# Finding the strain along [110] under uniaxial stress that gives SrSnBi2 (I4/mmm) the wanted transverse strain

The goal is a transverse strain of 0.49 % for SrSnBi2 (I4/mmm), with a tolerance of 0.06 %, and the setting we vary is the strain along [110] under uniaxial stress. Each run is a PBEsol calculation in GPAW. We can only run the calculation at a fixed set of settings, namely -1.6, -0.8, +0.8 and +1.6 %.

We start at -0.8 % and get 0.27 %.
The current value is too low. It is known that a crystal that is stretched in one direction usually shrinks across it. Following that, the next setting is -1.6 %, with a result of 0.52 %.
This is close enough to the target of 0.49 %, and we can stop.